Screening of crystals of space group P4/nmm for a target density

Among 8 crystals of space group P4/nmm, one with a density of 11.2 g/cm³ (tolerance 0.2 g/cm³) is sought. Each candidate is calculated in turn at the PBE level in VASP. For all candidates the mean atomic mass is available in advance:

| candidate | mean atomic mass (u) |
|---|---|
| CsAs2 | 94.3 |
| Zr2Cl | 72.6 |
| Ta2F | 127.0 |
| RbZn2 | 72.1 |
| ScPdSe | 76.8 |
| ZnTl2 | 158.0 |
| Cr | 52.0 |
| BeCdRe | 102.5 |

In earlier results for crystals of space group P4/nmm, mean atomic mass and density mostly increase together. Candidates are chosen accordingly.

The search starts with ScPdSe, which gives 6.1 g/cm³. The result falls short of the target. The next candidate has a higher mean atomic mass: Ta2F (127.0 u), which gives 13.6 g/cm³. From a straight line through the two most recent results, the target lies at a mean atomic mass of about 110.9 u. The next run is therefore BeCdRe (mean atomic mass 102.5 u), giving 11.1 g/cm³. This is the required crystal. The search is complete after three runs.